Locating the biaxial strain in the (001) plane at which GaAlN2 (P-4m2) attains a target volume per atom

At what biaxial strain in the (001) plane does GaAlN2 (P-4m2) attain a volume per atom of 10.86 Å³, to within 0.02 Å³? Calculations with LDA in GPAW 26.7.0 are used to answer this. Calculations are available only at the following settings: -2, -1, 0, +1 and +2 %.

The first run, at -1 %, gives 10.80 Å³.
The result up to this point is too low. Given that stretching a crystal usually gives it more volume, the setting +1 % is examined next. It gives 10.98 Å³.
According to a linear estimate based on the last two runs, the target should be met at about -0.3 %. At 0 %, the nearest setting that can be used, the result is 10.89 Å³.
Although 10.86 Å³ lies between the results for -1 % and 0 %, which are adjacent among the available settings, neither result falls within the tolerance. Of the two, 0 % comes closest, with 10.89 Å³. Interpolating linearly gives an estimate of about -0.3 %.